Goal: the pressure where InAlN2 (P-4m2)'s band gap comes to 1.157 eV, within 0.007 eV. Calculations are done with PBEsol in Quantum ESPRESSO. Runs are possible only at 0, 1.5, 3 and 6 GPa.

The calculation at 0 GPa comes first. It gives 1.091 eV.

The first run sat at an end of the range. Its value was too low. So only the settings on one side are left. We try 1.5 GPa next and get 1.127 eV.

Draw a straight line through the last two results. It meets the target near 2.8 GPa. So the next run is at 3 GPa, which gives 1.162 eV.

The result is close enough to 1.157 eV. The search ends after three runs.